### Finding a set electron affinity among films with (11-20) faces

Target: an electron affinity of 3.38 eV, within 0.07 eV. Candidates: 11 films with (11-20) faces. Each is calculated in turn with PBEsol in VASP. Relaxation of the structures was done earlier, with LDA. The band gap of each candidate is known from earlier calculations. The table lists them.

| candidate | crystal structure | film | band gap (eV) |
|---|---|---|---|
| Zn3Cd2Se2S3(11-20) | R3m | 3.9 Å | 2.53 |
| AlB3As2P2(11-20) | R3m | 8.5 Å | 0.32 |
| Si3Ge(11-20) | P3m1 | 5.8 Å, H-capped | 2.07 |
| InGaZnO4(11-20) | R3m | 8.2 Å | 1.47 |
| ScInCdO4(11-20) | R3m | 8.5 Å | 1.64 |
| Hg2TeSe(11-20) | P3m1 | 4.4 Å | 1.54 |
| Ba2PCl(11-20) | R-3m | 9.1 Å | 1.08 |
| Al2SbAs(11-20) | R3m | 14.6 Å | 0.41 |
| Al2GaP3(11-20) | P3m1 | 9.6 Å | 0.87 |
| Zn2AsBr(11-20) | R3m | 10.1 Å | 0.79 |
| GaInN2(11-20) | P3m1 | 6.6 Å | 0.93 |

For films with (11-20) faces, earlier results indicate that the electron affinity is mostly smaller where the band gap is larger. The search uses this to decide which candidate to try.

The first candidate is InGaZnO4(11-20). Its electron affinity is 4.53 eV. That is too high. So the next candidate has a larger band gap: Zn3Cd2Se2S3(11-20), with 2.53 eV. It gives 3.43 eV. This is the one that was looked for, with the target of 3.38 eV met.